## Selecting by maximum zone-centre phonon frequency without LO shift from a set of crystals of space group Amm2

Problem: among 10 crystals of space group Amm2, find one with a maximum zone-centre phonon frequency without LO shift within 20 cm⁻¹ of 363 cm⁻¹. Method: PET-OMat-S, in UPET, calculating one candidate after another. Earlier calculations give the volume per atom of each candidate, listed in the table below.

```
candidate,volume per atom (Å³)
MgV2SiO8,11.4
Pd5PtSi2Ge,15.0
Hf2NbSnO8,11.6
Ti3VW2N6,9.6
VMnC2,8.1
Zn2Cd2TeSeS2,26.2
Sn2Pb6Te5Se3,32.9
Zr3Ta3Sb4,21.5
GaB3As2N2,11.8
PtIr3Ru2Si3,14.3
```

Earlier calculations on crystals of space group Amm2 show that the maximum zone-centre phonon frequency without LO shift mostly decreases as the volume per atom increases. This rule, which we apply only to crystals of space group Amm2, guides the choice.

The first candidate is GaB3As2N2, and its maximum zone-centre phonon frequency without LO shift comes out as 807 cm⁻¹.

The result is above the target. The next candidate should have a larger volume per atom, so we take Zn2Cd2TeSeS2 (26.2 Å³) and obtain 253 cm⁻¹.

The linear estimate from the last two results is a volume per atom of about 23.3 Å³. We take Zr3Ta3Sb4, whose volume per atom of 21.5 Å³ is nearest, and obtain 221 cm⁻¹.

Here the guide fails, since Zr3Ta3Sb4 moved away from the target. The volume per atom is only part of the story, so we keep searching. Since the value is too low, we look for a smaller volume per atom. Pd5PtSi2Ge, at 15.0 Å³, gives 375 cm⁻¹.

This is the crystal we were looking for, so the search ends after four runs.